Which of 9 crystals of space group P-42m has an elastic constant C13 of 50 GPa, to within 2 GPa? We calculate the elastic constant C13 with MACE-MPA-0 in MACE, one candidate at a time.

The following table collects the volume per atom of the candidates, as found in earlier calculations.

| candidate | volume per atom (Å³) |
|---|---|
| AlGaIn2As4 | 26.578 |
| Si14GePb | 21.659 |
| ScAl2GaN4 | 11.843 |
| Si6SnPb | 24.454 |
| Au8SO3 | 19.477 |
| CaCdHg6S8 | 27.567 |
| ScIn6BN8 | 14.161 |
| AlGaIn2P4 | 23.645 |
| Si6SnC | 18.769 |

The choice is guided by what earlier results show for crystals of space group P-42m, namely that a larger volume per atom mostly comes with a lower elastic constant C13. For the first candidate, Si14GePb, the calculation gives 59 GPa. Too high. The next candidate, Si6SnPb, has a larger volume per atom (24.454 Å³) and gives 53 GPa. A straight line through the last two results puts the target at a volume per atom of about 25.852 Å³. Of the candidates left, AlGaIn2As4 comes nearest (26.578 Å³), and it gives 50 GPa. Since the result lies within the tolerance, this is the crystal sought and no further candidates need checking.